Setting the in-plane stress of TaNb6N7 (P-6m2) by biaxial strain in the (0001) plane

For TaNb6N7 (P-6m2), which biaxial strain in the (0001) plane gives an in-plane stress of -9.3 GPa within 2.0 GPa? Calculations with PBE in VASP answer this. Runs are possible at -2.4, -1.2, +1.2 and +2.4 % only.

The first run is at -2.4 %. It gives -19.1 GPa.
The last result was too low. The next step follows because more stretching needs more tensile stress. It is -1.2 %, which gives -9.1 GPa.
This falls within the tolerance, and the search is done.
Interpolated estimate for exactly -9.3 GPa: about -1.22 %.